Selecting from crystals that contain mercury by maximum zone-centre phonon frequency without LO shift

Using MACE-MPA-0 in MACE, the maximum zone-centre phonon frequency without LO shift is calculated for candidates from 10 crystals that contain mercury in turn until one lies within 20 cm⁻¹ of 149 cm⁻¹.

Earlier calculations provide the mean nearest-neighbour distance of all candidates. They are collected in the table below.

```
candidate,structure,mean nearest-neighbour distance (Å)
KHgAs3O6,R3,1.9015
Mg2ZnHgO4,P4/mmm,2.2561
Zn2HgSe3,I2_12_12_1,2.5694
Cu2HgSiTe4,I-42m,2.6275
GaNi3Hg2,P4/mmm,2.6202
CdHgTeSe,I-4m2,2.7620
Hg4Te2SeS,Pmm2,2.7135
Mg2In2HgSn,Pm,3.1001
HgPb2Se3,Immm,2.9703
Ni2HgGe,Heusler,2.6617
```

The candidates are crystals that contain mercury. For such crystals that contain mercury, earlier results link a larger mean nearest-neighbour distance with a lower maximum zone-centre phonon frequency without LO shift in most cases. The choice relies on this link.

1. The first calculation, for Hg4Te2SeS, yields a maximum zone-centre phonon frequency without LO shift of 215 cm⁻¹.
2. Since the value is above the target, a crystal with a larger mean nearest-neighbour distance is chosen next. This is CdHgTeSe (2.7620 Å), which gives 148 cm⁻¹.

The value falls inside the tolerance. This is the crystal the search was for.